# Finding the pressure that sets the minimum direct gap of GaIn3Se3S (P3m1)

The minimum direct gap of GaIn3Se3S (P3m1) should come to 0.905 eV, give or take 0.007 eV. We vary the pressure and compute the minimum direct gap with r2SCAN+rVV10 in VASP. The available settings are 0, 2, 4 and 8 GPa. No other settings can be run.

At 8 GPa, the first run gives 1.246 eV. After a first run at the end of the range that came out too high, only one direction is left. 4 GPa gives 1.020 eV. From the last two runs, a straight line hits the target at roughly 2.0 GPa. At 2 GPa, the closest setting, the result is 0.921 eV. The last step went the right way but not far enough. The next run, at 0 GPa, gives 0.903 eV. This is within the tolerance, so the search ends. An interpolation between runs puts exactly 0.905 eV at about 0.22 GPa.